### Li3N (P6/mmm): adjusting strain along [0001] under uniaxial stress to reach a given band gap

At what strain along [0001] under uniaxial stress does Li3N (P6/mmm) have a band gap of 1.303 eV, to within 0.005 eV? I find out with calculations in Quantum ESPRESSO, using BLYP. Only the settings -1, -0.5, 0, +0.5 and +1 % are open to calculation.

The first run, at +0.5 %, gives 1.319 eV. The value is above the target. A single run does not tell me the direction, so I try 0 % next and get 1.344 eV. Drawing a straight line through the two latest results, I expect the target at roughly +0.82 %. The nearest setting I can use is +1 %. It gives 1.294 eV. No available setting meets the target. The neighbouring settings +0.5 % and +1 % give results on either side of 1.303 eV, and neither is close enough. I report +1 % as the closest, with 1.294 eV, and estimate by linear interpolation that the target would be reached at about +0.82 %.